The aim is a volume per atom of 8.92 Å³ (tolerance 0.02 Å³) for AlBN2 (Cm), to be reached by adjusting the biaxial strain in the (001) plane. All runs are carried out with UPET at the PET-OMat-S level. Calculations are available only at the settings -1, -0.5, 0, +0.5 and +1 %.

The search is begun at 0 %, where 8.83 Å³ is found. So far the value is too low. It is known that stretching a crystal usually gives it more volume, and the search is therefore moved to +1 %, where 8.98 Å³ results. A linear estimate from the last two results places the target near +0.60 %. The closest setting available is +0.5 %, which yields 8.91 Å³. With this result inside the tolerance, the search is complete after three runs.

The calculations referred to above are collected in the table that follows, listed in sequence.

```
strain (%)  volume per atom (Å³)
0                           8.83
1                           8.98
0.5                         8.91
```